### Biaxial strain in the (0001) plane needed for a given Fermi velocity in ZrHf (WC type)

Which biaxial strain in the (0001) plane gives ZrHf (WC type) a Fermi velocity of 3.85 ×10⁵ m/s, within 0.01 ×10⁵ m/s? Runs with rSCAN in VASP settle it. Runs are possible only at the following settings: 0, +1, +2 and +3 %.

The first run, at 0 %, gives 3.67 ×10⁵ m/s. Starting at the extreme setting left a value that is too low. Every remaining setting lies on one side. The next run uses +2 % and gives 3.85 ×10⁵ m/s. That result is close enough to 3.85 ×10⁵ m/s. The search stops after two runs.